The task: find the thickness of a film with (11-20) faces at which FeMo2 (CdI2 type) has a density of states near the Fermi level of 1.199 states/eV per atom, to within 0.020 states/eV per atom. Each run is a PW91 calculation in SIESTA 5.4.2. The structures themselves were relaxed with PBEsol, not with the method used for the values. Keep in mind that runs can be done at 4.3, 6.5, 8.7 and 10.9 Å and nowhere in between.

At 8.7 Å, the first result is 0.897 states/eV per atom.

We are too low, and a single run says nothing about the direction. So we also run at 4.3 Å, which gives 1.209 states/eV per atom. That is close enough to 1.199 states/eV per atom, so we stop.